### A survey of hafnium-doped crystals that contain molybdenum for a chosen substitution energy

The question here is which of 10 hafnium-doped crystals that contain molybdenum has a substitution energy of 0.305 eV, within 0.050 eV, with the substitution energy calculated for one candidate at a time at the MACE-MPA-0 level in MACE. For each of the candidates, the distance to the site's neighbours has already been calculated in earlier work, and these values are collected in the table below.

| candidate | crystal structure | defect | mean distance to neighbours (Å) |
|---|---|---|---|
| TaWMo2 | Heusler | Hf-doped, cell of 32 atoms | 2.831 |
| TiMo | CsCl type | Hf-doped, cell of 32 atoms | 2.809 |
| Ti2WMoSi4 | Pmm2 | Hf-doped, cell of 32 atoms | 2.875 |
| MoN | P6_3/mmc | Hf-doped, cell of 72 atoms | 2.222 |
| Ta5W4Mo | P4/mmm | Hf-doped, cell of 40 atoms | 2.841 |
| TaMo4 | I4/m | Hf-doped, cell of 25 atoms | 2.801 |
| ZrTiMoSi6 | P2 | Hf-doped, cell of 36 atoms | 2.725 |
| W3MoSi8 | P2/m | Hf-doped, cell of 24 atoms | 2.679 |
| WMo2C3 | P-6m2 | Hf-doped, cell of 24 atoms | 2.251 |
| NbMoCN | P3m1 | Hf-doped, cell of 36 atoms | 2.261 |

Since earlier results for hafnium-doped crystals that contain molybdenum show that those with a larger distance to the site's neighbours mostly have a higher substitution energy, the distance to the site's neighbours of each candidate offered a guide to where its substitution energy would lie.

The search starts with Hf-doped ZrTiMoSi6, for which the calculation gives 0.114 eV. The value lies below the target, which points to a candidate whose distance to the site's neighbours is larger. For Hf-doped TaMo4, with 2.801 Å, the result is 0.147 eV. Because the last value is too low, Hf-doped Ta5W4Mo is chosen next for its larger distance to the site's neighbours of 2.841 Å, yielding 0.564 eV. A straight line through the last two points indicates a distance to the site's neighbours of about 2.816 Å, and Hf-doped TiMo, whose distance to the site's neighbours of 2.809 Å is the nearest among the rest, returns 0.276 eV. The crystal thus satisfies the requirement, and the search concluded after four runs.